This search targets a mean nearest-neighbour distance of 1.8697 Å (within 0.0030 Å) for KTcO4 (I4_1/a), varying the pressure. All runs use MACE-MPA-0 in MACE. Runs can be performed at 0, 3, 6, 9 and 12 GPa, but not at any intermediate setting.

The first calculation, at 9 GPa, yields 1.8777 Å. The result so far is too high. Since pressure usually brings the atoms closer together, we move to 12 GPa, which gives 1.8685 Å. This matches the target of 1.8697 Å within the tolerance, so the search ends. By interpolation, the setting for exactly 1.8697 Å is close to 11.61 GPa.